Search across 10 crystals that contain boron. Target elastic constant C11: 71 GPa ± 9 GPa. Each candidate is run with PET-OMAD-S in UPET.

Earlier calculations supply formation energy for all candidates, listed below.

| candidate | structure | formation energy (eV/atom) |
|---|---|---|
| GaInB2N4 | R3m | -0.27 |
| CaGeBH | P3m1 | -0.38 |
| Ga5BP2N4 | P3m1 | -0.41 |
| Mg3ScB8 | P6/mmm | -0.32 |
| Y2Sc2BN5 | I4/mmm | -1.30 |
| B2Te5 | I4/m | 0.24 |
| InBPN | R3m | -0.22 |
| InB2SbP2 | P3m1 | 0.21 |
| Y3ZrB8 | P6/mmm | -0.74 |
| InB3P4 | P-43m | 0.02 |

The choice follows a trend seen before in crystals that contain boron. A higher formation energy there mostly means a lower elastic constant C11.

Starting with InBPN, the elastic constant C11 comes out as 232 GPa.

This is too high, so a crystal with a higher formation energy comes next: B2Te5, whose formation energy is 0.24 eV/atom. It gives 65 GPa.

This crystal meets the target within tolerance. The search stops here.